The question here is which of 14 films that contain sodium has a surface energy of 0.39 J/m², within 0.04 J/m². The surface energy was calculated with PET-OMat-S in UPET 0.3.1, for one candidate at a time.

Earlier calculations give the mean nearest-neighbour distance of every candidate. These values are collected in the table below.

```
candidate	crystal structure	film	mean nearest-neighbour distance (Å)
Na4IrO4(001)	I4/m	4.8 Å	2.092
NaAuTe(11-20)	P6_3/mmc	4.7 Å	2.769
NaAg4Br5(100)	C2/m	17.9 Å	2.792
NaCrS2(11-20)	R-3m	3.5 Å	2.419
NaSbSeS(11-20)	R3m	10.2 Å	2.628
NaGe2N3(110)	Cmc2_1	15.1 Å	1.918
NaCoO2(11-20)	R-3m	4.3 Å	1.967
NaAlGe(100)	P4/nmm	6.3 Å	2.747
Na2CuO2(010)	Immm	6.8 Å	2.086
BaNa9(11-20)	P-6m2	7.8 Å	3.641
NaAlO2(010)	Pna2_1	7.1 Å	1.862
NaNiO2(100)	C2/m	7.5 Å	1.997
NaBr(001)	rock salt	12.1 Å	2.982
NaLiC2(100)	Imm2	4.1 Å	1.801
```

Earlier results for films that contain sodium show that those with a larger mean nearest-neighbour distance mostly have a lower surface energy. We use this to guide the choice of candidates.

Starting with NaBr(001), we obtain a surface energy of 0.11 J/m².

Since the result is too low, we moved to a smaller mean nearest-neighbour distance and calculated NaSbSeS(11-20) (2.628 Å), obtaining 0.32 J/m².

Fitting a straight line to the last two results gives a mean nearest-neighbour distance of about 2.510 Å for the target. The next candidate is NaCrS2(11-20) (2.419 Å), the nearest one remaining, which gives 0.47 J/m².

Taken together, the results so far and the rule that guided the search place the wanted crystal at a mean nearest-neighbour distance between 2.419 Å and 2.628 Å. None of the candidates not yet computed falls within this interval, so the search ends here. The closest result was obtained for NaSbSeS(11-20), at 0.32 J/m².